### Search over biaxial strain in the (001) plane for the target band gap of ZnSn3O4 (Pmm2)

The task is to determine the biaxial strain in the (001) plane that brings the band gap of ZnSn3O4 (Pmm2) to 0.710 eV within 0.020 eV. All runs use PBE+D3(BJ) in VASP. Runs are available only at the following settings: 0, +1, +2 and +3 %.

Run 1 at 0 %: 0.558 eV. The extreme setting used first gave a value below the target, so the search continues on one side only, with +2 %. The result is 0.839 eV. By a linear estimate, the target lies at about +1.1 %. Running at the nearest available setting, +1 %, gives 0.701 eV. This satisfies the tolerance, so no further runs are needed. Total: three runs.

Runs described above, in the order in which they were made:

```
strain (%)	band gap (eV)
0	0.558
2	0.839
1	0.701
```